This page tracks a search among 10 crystals that contain titanium. The goal is a density of states near the Fermi level of 0.350 states/eV per atom, give or take 0.030 states/eV per atom. Candidates are calculated one by one with mBEEF in VASP. The volume per atom of every candidate is already known from earlier calculations. Here they are.

| candidate | volume per atom (Å³) |
|---|---|
| Zr2HfTiN2 (Amm2) | 14.8 |
| ZrTiSi (P-62m) | 17.4 |
| HfTi5Ga4 (P4/m) | 16.7 |
| Ti3VC4 (I4/mmm) | 9.7 |
| TiNbWC3 (P3m1) | 10.4 |
| Hf3TiN4 (P4/mmm) | 10.9 |
| TiTaSi (P-62m) | 15.4 |
| TiNbMo2 (F-43m) | 15.9 |
| TiAl3 (I4/mmm) | 15.6 |
| HfTi5Si4 (P4/m) | 15.4 |

In earlier results for crystals that contain titanium, candidates whose volume per atom is larger mostly have a density of states near the Fermi level that is higher. We rely on this when choosing. For TiAl3, the first candidate, we get 0.428 states/eV per atom. Above target. The next choice is Zr2HfTiN2, with a smaller volume per atom of 14.8 Å³. Its result is 0.472 states/eV per atom. The rule of thumb fails for Zr2HfTiN2. Its result moved away from the target, so the volume per atom is not the whole story. Since the value is too high, we look for a smaller volume per atom. Hf3TiN4 has 10.9 Å³. It gives 0.344 states/eV per atom. This is the crystal the search was after. It took three runs to find it.